Here I try to find, out of 9 crystals that contain phosphorus, one whose longitudinal speed of sound is 3.148 km/s within 0.100 km/s. Each candidate is calculated separately with MACE-MPA-0 in MACE.

The table gives the known mean atomic mass of each candidate.

| candidate | structure | mean atomic mass (u) |
|---|---|---|
| Nb2MnCrP2 | Pmn2_1 | 59.1 |
| LiPO2 | R-3m | 17.5 |
| Ga5As2P3 | R3m | 59.1 |
| Al4In2As5P | Cm | 61.9 |
| GaIn2AsP2 | I-4m2 | 72.7 |
| AlSb3As2P2 | Pm | 75.5 |
| Hg3Sb2P4 | P-43m | 107.7 |
| Ba2SrBiP | P4/mmm | 120.4 |
| In3Sb2P | Cmcm | 103.2 |

My choice was guided by earlier results for crystals that contain phosphorus. In these, a higher mean atomic mass mostly comes with a lower longitudinal speed of sound. I start with Al4In2As5P, whose longitudinal speed of sound comes out at 5.170 km/s. Too high, so next comes Hg3Sb2P4 with a higher mean atomic mass of 107.7 u, giving 2.954 km/s. From a straight line through the last two points, the target should lie at a mean atomic mass of about 103.7 u. Among the remaining crystals, In3Sb2P at 103.2 u is closest. It gives 3.117 km/s. So this crystal is the one I was looking for, found after three runs.